### ZrHfCN (P2/m): strain along [001] under uniaxial stress required for a target volume per atom

The aim is the strain along [001] under uniaxial stress that brings the volume per atom of ZrHfCN (P2/m) to 11.976 Å³, within 0.005 Å³. Calculations with PBEsol in VASP 6.6.1 answer this. Runs exist for -1.5, -1, -0.5 and 0 % and for no other setting.

At 0 %, the first run yields 12.041 Å³. The value so far is too high. Since stretching a crystal usually gives it more volume, the next setting is -1 %, which gives 11.974 Å³.

This meets the target within tolerance, which ends the search. Exactly 11.976 Å³ corresponds, by interpolation between runs, to about -0.970 %.